Search over share of Cu replaced by Ag for a target lattice parameter c in CdCu2 (P6_3/mmc)

Objective: a lattice parameter c of 8.72 Å ± 0.03 Å for CdCu2 (P6_3/mmc), reached by adjusting the share of Cu replaced by Ag. Method: PET-OMat-S, run in UPET. Runs can only be made at the following settings: 0, 12.5, 50, 87.5 and 100 %.

The first run, at 0 %, gives 8.04 Å. With 50 %, the next run gives 8.16 Å. This follows from the first run, which used the outermost setting and returned a value that was too low, so only one side of the range was left to search. Not far enough yet. At 87.5 %, further along, the value is 8.37 Å. The change was in the right direction but too small, so 100 % is run next and gives 8.70 Å. This agrees with the target within tolerance, which ends the search.